# Selecting a crystal with a prescribed volume per atom from crystals that contain fluorine

The search covers 12 crystals that contain fluorine and seeks a volume per atom of 12.2 Å³, within 0.2 Å³. The volume per atom of each candidate is calculated separately with PBE+U in VASP. The following table gives the known mean atomic mass of every candidate.

```
candidate          mean atomic mass (u)
KNaCoF5 (C2/m)                     27.0
RbNi2F5 (Imma)                     37.2
LiCdNi2F7 (Imma)                   33.6
LiVTl2F6 (C2/c)                    58.1
FeAgPtF6 (P-31c)                   52.5
NaSrCo2F7 (Imma)                   32.9
Li10Mn3F16 (R-3m)                  18.6
Li4FeF7 (F-43m)                    18.0
BaNaMnF6 (Cc)                      36.6
Ti2MnAgF10 (Fddd)                  32.0
BaMn2AgF7 (Imma)                   44.4
LiZr2NiF11 (C2/m)                  30.5
```

Earlier results for crystals that contain fluorine show that those with a higher mean atomic mass mostly have a larger volume per atom. This guides the choice of candidates.

Starting with LiVTl2F6, the volume per atom is found to be 15.5 Å³.

Too high a value calls for a lower mean atomic mass, so BaNaMnF6 (36.6 u) follows. It gives 17.0 Å³.

Against the rule of thumb, the result for BaNaMnF6 lies further from the target. The mean atomic mass alone does not determine the outcome, so the search proceeds. Because the result is too high, Li4FeF7 is calculated next. Its mean atomic mass of 18.0 u is lower, and it yields 12.3 Å³.

With this result the search for a crystal matching 12.2 Å³ is complete.